**Matching a target band gap in HC2 (P2_1/c) through the pressure**

The question is at which pressure the band gap of HC2 (P2_1/c) reaches 2.75 eV, within 0.02 eV. I answered it with calculations using HSE06+D3(BJ) in the unnamed plane-wave code. Keep in mind that calculations could only be done for 0, 1, 2 and 3 GPa.

The first run, at 2 GPa, gives 2.82 eV. Since the value is too high and a single point gives no direction, I tried 3 GPa next, which gives 2.75 eV. With that, the target is met within tolerance and no further runs are needed.